The question is which pressure brings the mean nearest-neighbour distance of CaCoO3 (cubic perovskite) to 1.9842 Å, within 0.0020 Å. Runs with PBEsol in VASP are used to find it. The available runs cover the settings 0, 4, 8 and 12 GPa. No other setting can be run.

The first run, at 0 GPa, gives 2.0054 Å.

It is known that pressure usually brings the atoms closer together. With the current value too high, this fixes the side on which the next setting lies. The run at 8 GPa gave 1.9788 Å.

The target lies between the results at 0 GPa and 8 GPa. The next run is therefore at 4 GPa, between the two. It gives 1.9912 Å.

The search ends without a setting that meets the target. The results for the neighbouring settings 4 GPa and 8 GPa enclose the target of 1.9842 Å. Both lie outside the tolerance. The better of the two is 8 GPa, which gives 1.9788 Å. Interpolating linearly between them gives about 6.3 GPa for the target.